The goal is a minimum direct gap of 0.752 eV for Na3Li3Sb2 (P3m1), within 0.020 eV, by adjusting the thickness of a film with (11-20) faces. The runs below were done with PBE in Quantum ESPRESSO. The set of settings is fixed at 5.1, 7.6, 10.1 and 12.7 Å, and runs outside that set are not possible.

I started at 7.6 Å, which gives 0.664 eV. That is too low, and from one run alone it is not clear which way to go, so a second run is made at 10.1 Å. It gives 0.684 eV. The result moved toward the target but did not reach it. A run further along, at 12.7 Å, gives 0.748 eV. That is within tolerance of the target, so the search stops here.